This search sought the pressure giving LuF3 (P-3m1) a mean nearest-neighbour distance of 2.173 Å, within 0.003 Å. All runs used PET-OMat-S+D3(BJ) with UPET. Runs were possible only at 0, 4, 8 and 12 GPa.

At 0 GPa, the first run gave 2.194 Å. It is known that pressure usually brings the atoms closer together. Because the current value was too high, 8 GPa was chosen next. It gave 2.153 Å.

A linear estimate from the last two runs put the target near 4.1 GPa. The run at 4 GPa, the closest setting available, gave 2.172 Å. This was close enough to 2.173 Å to end the search. In total it took three runs.